This entry searches 15 films that contain iron for a density of states near the Fermi level of 1.33 states/eV per atom, within 0.04 states/eV per atom. Each candidate is calculated in turn with LDA in VASP. Below is the mean nearest-neighbour distance for every candidate. These values were calculated earlier.

| candidate | crystal structure | film | mean nearest-neighbour distance (Å) |
|---|---|---|---|
| TiFe2Co3(110) | – | 12 Å, Ti at the surface | 2.368 |
| Fe2CoNi(110) | P4/mmm | 6.8 Å | 2.388 |
| Fe2CoNiB2(110) | Fmm2 | 3.5 Å | 1.950 |
| Fe2CoNi2Pt(100) | – | 12 Å, Pt at the surface | 2.400 |
| Fe2CoNi2Rh(100) | – | 12 Å, Rh at the surface | 2.401 |
| FeCoRuSi(110) | F-43m | 6.0 Å | 2.398 |
| Fe2Ni3(100) | C2/m | 7.1 Å | 2.366 |
| AlFe2Co3(110) | – | 12 Å, Al at the surface | 2.348 |
| FeNi(0001) | – | 8 Å, Fe at the surface | 2.412 |
| Cr3Fe2(100) | C2/m | 17.1 Å | 2.293 |
| Li3AlFeCoO6(010) | – | 8 Å, Fe at the surface | 1.885 |
| Fe2Au3(111) | – | 12 Å, Fe at the surface | 2.665 |
| NaFeO2(11-20) | R-3m | 8.6 Å | 1.954 |
| FeCoNi(010) | Imm2 | 8.7 Å | 2.394 |
| TiFeCoRe(110) | P4mm | 6.2 Å | 2.379 |

Among films that contain iron, those with a larger mean nearest-neighbour distance mostly have a higher density of states near the Fermi level. The search uses this as a guide.

1. The first run is for Fe2Ni3(100). Its density of states near the Fermi level is 1.13 states/eV per atom.
2. Too low. Fe2CoNi2Rh(100) is chosen next for its larger mean nearest-neighbour distance of 2.401 Å. The result is 1.46 states/eV per atom.
3. This is too high. A crystal with a smaller mean nearest-neighbour distance is next: TiFe2Co3(110), with 2.368 Å. It gives 1.06 states/eV per atom.
4. This is too low. A crystal with a larger mean nearest-neighbour distance is next: FeCoRuSi(110), with 2.398 Å. It gives 1.06 states/eV per atom.
5. The result is below the target. The next candidate should have a larger mean nearest-neighbour distance. Fe2CoNi2Pt(100), at 2.400 Å, gives 1.33 states/eV per atom.

The search ends with this crystal, after five runs. Its result is within the tolerance.